At which pressure does the band gap of GaSb (zinc blende) come to 0.559 eV, within 0.020 eV? This is determined with PBEsol in ABINIT. Runs exist for 0, 2, 4, 6 and 8 GPa and for no other setting.

Starting at 0 GPa, the result is 0.000 eV. With the first run at an end of the range and its value too low, the remaining candidates all lie on one side. 2 GPa comes next and yields 0.254 eV. From a straight line through the last two results, the target lies at about 4.4 GPa. We run at 4 GPa, the nearest setting available, and obtain 0.477 eV. The step was in the right direction but too short. Going further, to 8 GPa, gives 0.616 eV. A straight line through the last two runs reaches the target at about 6.4 GPa. The nearest available setting, 6 GPa, gives 0.560 eV. The target of 0.559 eV is thus met within tolerance, after five runs.